At which biaxial strain in the (0001) plane does the density of GaBAs2 (R3m) reach 4.93 g/cm³, within 0.01 g/cm³? PET-OMat-S calculations in UPET answer this. No setting other than 0, +0.8, +1.6 and +2.4 % can be run.

At 0 %, the first run yields 5.12 g/cm³. The value so far is too high. Since stretching a crystal usually lowers its density, the next run uses +1.6 %, which gives 5.00 g/cm³. A straight line through the two latest results meets the target near +2.53 %, so the next run uses +2.4 % and gives 4.94 g/cm³. The result lies close enough to 4.93 g/cm³, within the tolerance, and the search is complete.

The runs, in the order performed, are as follows.

| strain (%) | density (g/cm³) |
|---|---|
| 0 | 5.12 |
| 1.6 | 5.00 |
| 2.4 | 4.94 |